**Finding a target refractive index among crystals of three elements**

Among 16 crystals of three elements, we look for one with a refractive index of 2.8, within 0.1. We calculate candidates one by one with r2SCAN in the unnamed code. The calculations start from crystal structures that PBE has already relaxed. From earlier calculations, each candidate has the following band gap:

| candidate | structure | band gap (eV) |
|---|---|---|
| Al2BN3 | Cmc2_1 | 5.3 |
| MgRh2O4 | spinel | 1.5 |
| ZnRh2O4 | spinel | 1.3 |
| Tl2SnF6 | P-3m1 | 4.9 |
| Ga2CdTe4 | I-4 | 1.5 |
| AlGa5N6 | P3m1 | 2.4 |
| AlB5N6 | P31m | 5.7 |
| Hf3Ge3N8 | P-6 | 1.9 |
| Ga2CdSe4 | I-4 | 1.8 |
| Al5BN6 | P31m | 5.0 |
| LiAgF2 | I-42d | 1.8 |
| Si3Ge3N8 | Imm2 | 2.6 |
| Ga3PN2 | Cmc2_1 | 2.1 |
| AlBN2 | P3m1 | 4.3 |
| Cs2SnF6 | P-3m1 | 6.2 |
| ScGa5N6 | P3m1 | 2.3 |

The choice follows a trend seen in earlier results for crystals of three elements. Those with a larger band gap mostly have a lower refractive index.

The first candidate is LiAgF2. It gives 1.6. Too low. A smaller band gap should help, so we try ZnRh2O4 (1.3 eV) and get 2.7. That value matches the target, 2.8, and the search ends after two runs.